### The maximum zone-centre phonon frequency without LO shift across crystals of space group R-3m and the search for a target value

We search 10 crystals of space group R-3m for a maximum zone-centre phonon frequency without LO shift of 771.0 cm⁻¹. The tolerance is 9.0 cm⁻¹. Candidates are calculated one at a time with HSE06 in the unnamed code. The mean nearest-neighbour distance of every candidate is known from earlier calculations. Here they are.

| candidate | mean nearest-neighbour distance (Å) |
|---|---|
| CoNiO2 | 1.8326 |
| LaHfN2 | 2.3505 |
| YHfN2 | 2.3037 |
| NiAgO2 | 1.9894 |
| CoPtO2 | 1.9146 |
| Al4GaN5 | 2.0276 |
| ScZrN2 | 2.2610 |
| Hf2AlC | 2.4481 |
| ScHfN2 | 2.2458 |
| KInSe2 | 2.9156 |

Earlier results on crystals of space group R-3m help here. Where the mean nearest-neighbour distance is larger, the maximum zone-centre phonon frequency without LO shift is mostly lower. The next candidate is chosen on this basis. We calculate NiAgO2 first. Its maximum zone-centre phonon frequency without LO shift is 595.0 cm⁻¹. Too low. The next choice is CoNiO2, whose mean nearest-neighbour distance is smaller, at 1.8326 Å. Its result is 786.8 cm⁻¹. Linear estimate from the last two results: mean nearest-neighbour distance about 1.8455 Å. Closest remaining candidate CoPtO2 (1.9146 Å) gives 776.0 cm⁻¹. This crystal is the one sought. The search took three runs.